## Finding a crystal with a set band gap among crystals that contain arsenic

Out of 10 crystals that contain arsenic, we wanted the one whose band gap is 1.2 eV, give or take 0.1 eV. Each candidate was calculated in turn with PBEsol, using FLEUR. For the crystal structures, a relaxation with another method, r2SCAN, was done first.

The table below gives the mean atomic mass of each candidate, which was known in advance.

```
candidate  structure  mean atomic mass (u)
AlIn2As3       I-4m2                  80.2
AlGa5As6        P3m1                  68.8
CoPdBiAs        Pmm2                 112.3
Ga3AlAs4        P3m1                  67.0
AlAs        wurtzite                  51.0
KSnAs         P6_3mc                  77.6
ZrAs2           Pnma                  80.4
AlInAs2          R3m                  72.9
YMg2AsC         P4mm                  44.9
GaInAs2       P4/mmm                  83.6
```

For crystals that contain arsenic, earlier results suggest a trend: the mean atomic mass and the band gap tend to move in opposite directions, so those with a higher mean atomic mass mostly have a smaller band gap. This guides which one to pick.

1. The search begins with AlGa5As6. Its band gap is 0.5 eV.
2. The result is below the target. I therefore moved to a crystal with a lower mean atomic mass, namely AlAs (51.0 u), which gives 1.6 eV.
3. Too high, so the next choice is a crystal whose mean atomic mass is higher. That is Ga3AlAs4, at 67.0 u, and it comes out at 0.6 eV.

So the search ends here with no hit. It is worth seeing how that conclusion is reached. The results and the guiding rule together say the wanted crystal should have a mean atomic mass between 51.0 u and 67.0 u, and when I checked the candidates we had not run yet, none of them fell between those values. The closest result was AlAs's, at 1.6 eV.